Calculations with PBEsol in Quantum ESPRESSO were used to determine the biaxial strain in the (001) plane at which the band gap of AlGaO3 (Cm) reaches 3.53 eV, within 0.02 eV. No settings other than -4.5, -3, -1.5 and 0 % were considered in the calculations.

First, a run at 0 % is performed, giving 3.20 eV.

A value that was too low was obtained in the first run, which used one of the two extreme settings. The remaining candidates all lay on one side, and -3 % was taken next. The result was 3.43 eV.

A straight line through the last two runs reaches the target at about -4.3 %. The nearest available setting is -4.5 %, which gives 3.53 eV.

This value lies within the tolerance, so the search was concluded after three runs.